## A worked search: the volume per atom of crystals of space group P6_3/mmc that contain arsenic

Which of 12 crystals of space group P6_3/mmc that contain arsenic had a volume per atom of 28.31 Å³, within 0.80 Å³? To find out, we calculated the volume per atom of one candidate at a time, using MACE-MPA-0 in MACE. The mean atomic mass of each candidate was known beforehand and is listed below.

```
candidate,mean atomic mass (u)
BaAgAs,106.7
Nb2SiAs,72.2
CsAsO2,60.0
TiAs,61.4
Sr4AuPt3As4,119.4
CaInAs,76.6
Nb2BAs,67.9
SrPdAs,89.7
Rb3As,82.8
KPbAs,107.1
Nb2AsC,68.2
ZrAs,83.1
```

Our choice was guided by earlier results for crystals of space group P6_3/mmc that contain arsenic. In those, a higher mean atomic mass had mostly come with a larger volume per atom. Our first calculation was for Nb2SiAs, which gave 17.34 Å³. The result was below the target. We therefore picked SrPdAs, with a higher mean atomic mass of 89.7 u, and got 23.95 Å³. A straight line through the last two results gave about 101.2 u for the mean atomic mass we needed. The closest candidate still available was BaAgAs, at 106.7 u, and it gave 28.28 Å³. The value lay within the tolerance, so this crystal was the one, and the search was complete after three runs.